The goal is the thickness of a film with (110) faces at which BP (zinc blende) has a band gap of 0.571 eV, to within 0.020 eV. Each run uses WC in Quantum ESPRESSO. PBE was used for the relaxation that preceded these calculations. The available settings are 6.4, 8, 9.6 and 11.3 Å. No others can be computed.

The first setting tried is 8 Å. It yields 0.488 eV. The result lies below the target. Which way to move is not yet clear, so a second run follows at 9.6 Å. It gives 0.435 eV. That step made the result worse. Going the other way, to 6.4 Å, gives 0.573 eV. This is within the tolerance. The search ends.